Setting the film height of Ga3TeSe2 (single layer) by means of share of Se replaced by S

This section looks for the share of Se replaced by S that gives Ga3TeSe2 (single layer) a film height of 5.354 Å, within 0.003 Å. All runs use MACE-MPA-0 in MACE 0.3.16. Calculations are available only at 0, 25, 50, 75 and 100 %.

A first calculation at 25 % yields 5.291 Å.

The value so far is below the target. The direction of change is not yet known. A second run at 0 % gives 5.229 Å.

A linear estimate gives about 50 %. The run is made at 50 %, as close as the settings allow. The result is 5.333 Å.

Further in the same direction lies 75 %. The run there gives 5.348 Å.

The last step brought the value closer but not close enough. The search continues to 100 %. The result is 5.362 Å.

The search ends without a match. The results for the adjacent settings 75 % and 100 % bracket the target of 5.354 Å. Both miss the tolerance. The nearer result is 5.348 Å, from 75 %. A straight line between them crosses the target at about 86 %.